Calculations with LDA in Quantum ESPRESSO are used, one candidate at a time, to find which of 10 crystals with the zinc-blende structure has an estimated Vickers hardness of 4.6 GPa to within 0.6 GPa.

For each candidate, the bulk modulus is already known from earlier calculations and is given in the following table.

```
candidate  bulk modulus (GPa)
AlN                     211.3
InP                      72.7
AlAs                     75.6
BSb                     111.0
AlSb                     56.8
BP                      175.2
BAs                     147.4
AlP                      90.0
SiGe                     86.0
GaN                     202.1
```

Within crystals with the zinc-blende structure, earlier results show that the estimated Vickers hardness is mostly higher where the bulk modulus is higher. This tendency guides the selection.

Starting with AlP, the calculation gives 7.2 GPa. With the value too high, InP follows, having a lower bulk modulus of 72.7 GPa. It gives 5.1 GPa. Since the result is close enough to the target of 4.6 GPa, this is the crystal sought, found after two runs.